We want to find, among 11 crystals that contain lead, one with a maximum zone-centre phonon frequency without LO shift of 718.23 cm⁻¹, give or take 30.00 cm⁻¹. Candidates are calculated one after another with r2SCAN in the unnamed plane-wave code. From previous calculations, the volume per atom of each candidate is as follows.

```json
[
  {"candidate": "CrPb2O5 (C2/m)", "volume per atom (Å³)": 16.242},
  {"candidate": "SrGe2PbO6 (P4/mmm)", "volume per atom (Å³)": 11.169},
  {"candidate": "CaSn2PbO6 (P4/mmm)", "volume per atom (Å³)": 13.242},
  {"candidate": "SiGePb (C2/m)", "volume per atom (Å³)": 27.044},
  {"candidate": "MgPb2SeS2 (P-3m1)", "volume per atom (Å³)": 24.474},
  {"candidate": "Sr4SnPbO8 (C2/m)", "volume per atom (Å³)": 15.510},
  {"candidate": "SnPb2Se3 (Immm)", "volume per atom (Å³)": 28.766},
  {"candidate": "MoPb2O5 (C2/m)", "volume per atom (Å³)": 17.489},
  {"candidate": "K2PbAs2 (Ibam)", "volume per atom (Å³)": 35.536},
  {"candidate": "Cu2GePbS4 (I-4)", "volume per atom (Å³)": 21.747},
  {"candidate": "WPb2O5 (C2/m)", "volume per atom (Å³)": 17.647}
]
```

In earlier work on crystals that contain lead, the maximum zone-centre phonon frequency without LO shift has generally been lower where the volume per atom is larger, so we pick candidates with that in mind.

A first calculation, for SiGePb, yields a maximum zone-centre phonon frequency without LO shift of 411.15 cm⁻¹. The value falls short of the target, which points to a smaller volume per atom. The next candidate is Cu2GePbS4, with 21.747 Å³, giving 342.86 cm⁻¹. With Cu2GePbS4, the result moves further from the target rather than closer, so the volume per atom alone cannot guide the search. We keep going. Since the value is too low, a crystal with a smaller volume per atom comes next. That is CaSn2PbO6, at 13.242 Å³, and it yields 800.56 cm⁻¹. The last two results, taken on a straight line, reach the target at a volume per atom of approximately 14.772 Å³. The candidate closest to this value is Sr4SnPbO8 (15.510 Å³), for which the result is 704.16 cm⁻¹. The result meets the target of 718.23 cm⁻¹, so this is the crystal we wanted.